At which strain along [100] under uniaxial stress does the volume per atom of AlGa2InSb4 (Cm) come to 32.041 Å³, within 0.010 Å³? We answer this with PBE calculations in CP2K 2026.2. Only the settings 0, +0.5, +1 and +1.5 % are available for runs.

The first result, at +0.5 %, is 31.939 Å³. It is known that stretching a crystal usually gives it more volume. With the value too low, the next setting is +1 %, and it gives 32.036 Å³. That lies within tolerance of the target of 32.041 Å³. The search ends after two runs.